## Finding the share of P replaced by As at which MgSiP2 (I-42d) reaches a target Young's modulus

To determine at which share of P replaced by As the Young's modulus of MgSiP2 (I-42d) comes to 83 GPa (within 1 GPa), we performed a series of PBEsol calculations with the unnamed code. Runs can be carried out only at 0, 25, 50, 75 and 100 %, with no intermediate settings.

We began at 100 %, which yields 71 GPa. With the first run placed at one end of the range of settings and its result too low, all remaining candidates lie on a single side. Among them, 50 % comes next, and it gives 77 GPa. Moving in the same direction to 25 %, since the last step had not gone far enough, we find 80 GPa. The last step went in the right direction but not far enough, so we continued further to 0 %, which gives 84 GPa. This agrees with the target of 83 GPa within the tolerance, and the search therefore ends here.